Target: a maximum zone-centre phonon frequency without LO shift of 455.5 cm⁻¹, within 6.0 cm⁻¹, among 9 crystals that contain zinc. Each candidate is calculated separately with Stillinger-Weber in LAMMPS.

Table: volume per atom of the candidates, from earlier calculations.

| candidate | structure | volume per atom (Å³) |
|---|---|---|
| ZnCdTeSe | Pmm2 | 28.01 |
| Zn3Cd3Se2S4 | P3m1 | 23.17 |
| Zn4TeS3 | P3m1 | 22.19 |
| ZnHg3Te4 | Amm2 | 32.28 |
| Zn5Te4Se | Imm2 | 27.20 |
| Zn3HgSeS3 | P3m1 | 21.89 |
| Zn5CdSe2S4 | P3m1 | 21.61 |
| Zn3Hg5Se7S | R3m | 25.59 |
| Zn5Te2S3 | C2 | 23.35 |

The selection uses a trend seen in earlier results for crystals that contain zinc: a larger volume per atom mostly comes with a lower maximum zone-centre phonon frequency without LO shift.

Zn3Hg5Se7S is taken first. Result: 342.4 cm⁻¹.

Below target, so the next choice is Zn5CdSe2S4, with a smaller volume per atom of 21.61 Å³. It yields 455.4 cm⁻¹.

This is within the tolerance of the target, so this crystal is the one sought.